**Which pressure gives HfWCN (R3m) the lattice parameter a we want?**

Here the task is to tune the pressure until the lattice parameter a of HfWCN (R3m) is 3.1654 Å, within 0.0020 Å. The runs are done with PBE in VASP 6.6.1. You can only run the calculation at the following settings: 0, 5, 10 and 15 GPa.

At 5 GPa, the first calculation gives 3.1488 Å. At this point the result is too low, and pressure usually shortens the lattice parameters. The search therefore continues with 0 GPa, which yields 3.1652 Å. This lies within the tolerance of the target, so no further runs are needed.